Tuning the band gap of MgZnO2 (P4/mmm) by biaxial strain in the (110) plane

At which biaxial strain in the (110) plane does the band gap of MgZnO2 (P4/mmm) equal 1.354 eV, within 0.008 eV? PBEsol calculations in VASP 6.6.1 are used to answer this. Runs are available at 0, +0.8, +1.6 and +2.4 % and at no intermediate or further settings.

A first run at +0.8 % results in 1.486 eV. Because the value is too high and one point does not give the direction, the next run is at +1.6 %. The result is 1.423 eV. A linear estimate based on the last two runs gives +2.48 %. This is rounded to the nearest available setting, +2.4 %, which gives 1.354 eV. This meets the target within the tolerance. The search stops here, with three runs made in total.

All runs described above are summarised in the following table in chronological order.

| strain (%) | band gap (eV) |
|---|---|
| 0.8 | 1.486 |
| 1.6 | 1.423 |
| 2.4 | 1.354 |